Let's find which biaxial strain in the (0001) plane brings the mean nearest-neighbour distance of Li2Ni3SbO8 (R-3m) to 1.9768 Å, within 0.0050 Å. The calculations use MACE-MPA-0 in MACE. We can only run the calculation at a fixed set of settings, namely 0, +1.5, +3 and +4.5 %.

The first run, at 0 %, gives 1.9437 Å. The value so far is too low. We know that stretching a crystal usually moves its atoms apart, so the next setting should lie on the side that corrects this. That points to +3 %, which gives 1.9931 Å.

A straight line through the last two results hits the target at roughly +2.0 %. The nearest setting to that is +1.5 %, which gives 1.9675 Å. Between +1.5 % and +3 % there is no other setting to try, and the target of 1.9768 Å lies between their results. Neither is within the tolerance. The best we have is +1.5 %, with 1.9675 Å. A straight-line interpolation suggests the target would sit near +2.0 %.

To keep track, the table below lists every run so far in the order it was carried out.

```
strain (%)  mean nearest-neighbour distance (Å)
0                                        1.9437
3                                        1.9931
1.5                                      1.9675
```